We searched for the biaxial strain in the (001) plane that gave Cs2LiInCl6 (P4/mmm) a band gap of 2.317 eV, within 0.007 eV. The calculations used HSE06@PBE in GPAW. The geometries came from an earlier relaxation with PBEsol. The answer had to come from runs at -1.6, -0.8, 0, +0.8 and +1.6 %. Those were the only settings allowed.

At -1.6 %, the first run gave 2.203 eV.

The first run sat at the edge of the available settings, and its value came out too low. That left one side to search. 0 % came next and gave 2.283 eV.

We drew a straight line through the last two results. It hit the target near +0.68 %. We ran the closest setting, +0.8 %, and got 2.318 eV.

The result was close enough to the target of 2.317 eV. The search ended after three runs.